Question: which of these 11 crystals that contain carbon reaches a minimum direct gap of 6.091 eV, within 0.200 eV? I answer it by calculating candidates one by one with PBE in Quantum ESPRESSO.

Earlier calculations give the mean nearest-neighbour distance of each candidate, as listed below.

```
candidate     structure  mean nearest-neighbour distance (Å)
Si3CO8             C2/m                                1.651
SiC3                R3m                                1.648
Si2CO6             C222                                1.489
Be2C       antifluorite                                1.876
CO2               I-4m2                                1.399
TiSiC2            P-4m2                                1.949
Si2GeC3            P3m1                                1.815
KCdCO3F           P-6m2                                1.778
SiSnC2            P-4m2                                1.997
SrCN2              R-3m                                1.590
Sc2CS              P3m1                                2.210
```

Earlier results for crystals that contain carbon show that those with a larger mean nearest-neighbour distance mostly have a smaller minimum direct gap. I use this to choose the next candidate.

The first candidate is Sc2CS. Its minimum direct gap is 1.345 eV.

The value is too low, so the next candidate is Si3CO8, with a smaller mean nearest-neighbour distance of 1.651 Å. It yields 3.293 eV.

Since that falls short, I pick CO2, with the smaller mean nearest-neighbour distance of 1.399 Å. Its result is 8.004 eV.

Linear estimate: a mean nearest-neighbour distance of about 1.501 Å. Among the remaining crystals Si2CO6 is closest, with 1.489 Å, and I find 6.060 eV.

With this I have found the crystal for the target of 6.091 eV after four runs.